## Finding the pressure that gives Cs3Sb2Cl9 (P321) a chosen minimum direct gap

The task is to find the pressure at which the minimum direct gap of Cs3Sb2Cl9 (P321) reaches 1.83 eV, within 0.03 eV. Calculations with revPBE+D3(BJ) in CP2K 2026.2 answer it. The structures used here come from an earlier relaxation with PBEsol. Only 0, 2, 4, 6 and 8 GPa can be used. Other settings are not available for runs.

The first run is at 0 GPa. It gives 2.31 eV. The first run used the setting at one end of the range. Its value was too high. Only settings on one side remain. The next run uses 4 GPa. It gives 1.92 eV. The last step went the right way. It did not go far enough. The next run is at 6 GPa. It gives 1.82 eV. The result meets the target of 1.83 eV within the tolerance. The search stops after three runs. By interpolation, the setting for exactly 1.83 eV is about 5.80 GPa.